## Which share of Mo replaced by W gives TiMo3Ge8 (Pm) the wanted lattice parameter b

The lattice parameter b of TiMo3Ge8 (Pm) depends on the share of Mo replaced by W. Which share of Mo replaced by W gives 3.438 Å, within 0.001 Å? PET-MAD-S 1.6 calculations in UPET 0.3.1 are used to find out. Runs are available only at 0, 33.3, 66.7 and 100 %.

Starting at 100 % gives 3.452 Å. The first run used the setting at the end of the range, and its value was too high. Only settings on one side remain. The next run uses 33.3 % and gives 3.441 Å. A linear estimate from the last two runs puts the target at about 15 %. The next run is at 0 %, the nearest setting. Result: 3.438 Å. This is within the tolerance. The search ends.